The target is a band gap of 1.971 eV for MgZnS2 (P3m1), within 0.060 eV. The corresponding share of Mg replaced by Cd is located by a sequence of LDA calculations in GPAW 26.7.0. All values refer to crystal structures that had been relaxed with PBEsol in an earlier step. The available runs are restricted to 0, 33.3, 66.7 and 100 %, and no intermediate settings can be computed.

A first calculation at 66.7 % gives 1.607 eV. This is too low, and a single run does not show in which direction to move. A second run is therefore made at 100 %, giving 1.172 eV.

The straight line through the two most recent results meets the target at roughly 39 %. At 33.3 %, the nearest setting that can be used, the calculation gives 1.992 eV. This value meets the target of 1.971 eV within the tolerance, and no further run is needed.